### Screening of crystals that contain chlorine for band gap

Which of 10 crystals that contain chlorine has a band gap of 3.0 eV, within 0.2 eV? To answer this, the band gap is calculated for one candidate at a time with PBE+D3(BJ) in CP2K. Values of the formation energy, taken from earlier calculations, are shown for every candidate in the table.

\begin{tabular}{lrr}
\hline
candidate & structure & formation energy (eV/atom) \\
\hline
Cs2LiAgCl4 & P4mm & -1.710 \\
Cs2Pb2Br3Cl3 & Fmmm & -1.615 \\
BaCl2 & P-62m & -2.794 \\
BaCl2 & fluorite & -2.790 \\
CdSCl & P2\_1/m & -0.767 \\
RbSrCl3 & Cmcm & -2.429 \\
Cd2PCl & R3m & -0.393 \\
SrCl2 & I4\_1/amd & -2.541 \\
Cd2SbCl & R3m & -0.298 \\
Bi4S4I3Cl & Pm & -0.646 \\
\hline
\end{tabular}

Previous results show a trend within crystals that contain chlorine: a higher formation energy mostly goes with a smaller band gap. The search uses this to choose. First in line is RbSrCl3. Its calculated band gap is 5.3 eV. The value is above the target. Moving to a higher formation energy, the search turns to Cs2Pb2Br3Cl3 (-1.615 eV/atom), which gives 1.8 eV. According to a linear estimate from the last two results, the target corresponds to a formation energy of about -1.894 eV/atom. The nearest remaining candidate is Cs2LiAgCl4, at -1.710 eV/atom, which yields 2.6 eV. The search ended without a match. Based on the results gathered and the rule that guided the search, the wanted crystal was expected to have a formation energy between -2.429 eV/atom and -1.710 eV/atom, yet none of the untried candidates fell within that range. The closest result was that of Cs2LiAgCl4, at 2.6 eV.